**Selecting among crystals that contain zirconium by band gap**

Among 12 crystals that contain zirconium, one with a band gap of 3.30 eV, within 0.20 eV, is sought. Calculations use rev-vdW-DF2 in VASP 6.6.1, one candidate per run. Before the calculations, each structure was relaxed with PBE.

Known mean atomic mass for all candidates is listed below.

<table>
<tr><th>candidate</th><th>mean atomic mass (u)</th></tr>
<tr><td>Sr3Zr2O7 (I4/mmm)</td><td>46</td></tr>
<tr><td>Ba2ZrTiO6 (P4/mmm)</td><td>51</td></tr>
<tr><td>Zr2Pb2N3Cl3 (Pmm2)</td><td>75</td></tr>
<tr><td>Ba3ZrTi2O9 (Pmm2)</td><td>50</td></tr>
<tr><td>ZrHfSi2O8 (I-4m2)</td><td>38</td></tr>
<tr><td>BaZrS3 (P6_3/mmc)</td><td>65</td></tr>
<tr><td>Zr2Pb2I3N3 (Pmm2)</td><td>102</td></tr>
<tr><td>Zr2Ge2PF (P4mm)</td><td>63</td></tr>
<tr><td>Zr3HfSe8 (I-42m)</td><td>90</td></tr>
<tr><td>ZrHfO4 (Pmmn)</td><td>56</td></tr>
<tr><td>Zr3Ta3In4 (Amm2)</td><td>128</td></tr>
<tr><td>NaLaZr2O6 (I-42m)</td><td>44</td></tr>
</table>

Among crystals that contain zirconium, a higher mean atomic mass has mostly gone with a smaller band gap in earlier results. The search uses this to choose candidates.

Candidate one, Zr2Ge2PF, yields 0.00 eV. To raise the value, ZrHfSi2O8 (mean atomic mass 38 u, so lower) is tried: 4.70 eV. Ba2ZrTiO6 follows, chosen for its higher mean atomic mass of 51 u. Result: 2.16 eV. NaLaZr2O6 follows, chosen for its lower mean atomic mass of 44 u. Result: 3.66 eV. Estimating linearly, the target corresponds to a mean atomic mass of about 46 u. Sr3Zr2O7, at 46 u, is run next and gives 3.21 eV. The target is met within the tolerance, and this crystal ends the search.